Which of 11 crystals that contain silicon has a band gap of 2.765 eV, within 0.200 eV? We answer this by calculating one candidate at a time with SCAN in GPAW 26.7.0. All structures come from a preceding relaxation carried out with r2SCAN. We already know the mean atomic mass of all candidates, as listed here.

```
candidate     structure  mean atomic mass (u)
LaSi2            I4/mmm                 65.03
CdPtSi     half-Heusler                111.86
SiSn               P3m1                 73.40
HfSi2          fluorite                 78.22
SiGeS4              I-4                 38.16
AlSiCN             P3m1                 20.27
PdPtSiGe         Pmc2_1                100.55
ZrSi3O8            Fmm2                 25.29
SiGeN2O              Cc                 28.95
V3Cr3Si2            R32                 45.62
SiO2           P4_12_12                 20.03
```

The choice is guided by earlier results for crystals that contain silicon. In those, crystals with a higher mean atomic mass mostly show a smaller band gap. The first candidate is AlSiCN. Its band gap comes out as 3.886 eV. We are above the target and go to a higher mean atomic mass: the calculation for SiGeN2O, with a mean atomic mass of 28.95 u, yields 4.458 eV. Against expectation, the value for SiGeN2O moved away from the target. We keep in mind that the mean atomic mass is only a rough guide and carry on. We are above the target and go to a higher mean atomic mass: the calculation for V3Cr3Si2, with a mean atomic mass of 45.62 u, yields 0.000 eV. The last two results, on a straight line, point to a mean atomic mass of roughly 35.28 u. Among those left, SiGeS4 is closest (38.16 u). Result: 2.732 eV. Hence this crystal is the one we set out to find, and the search ends.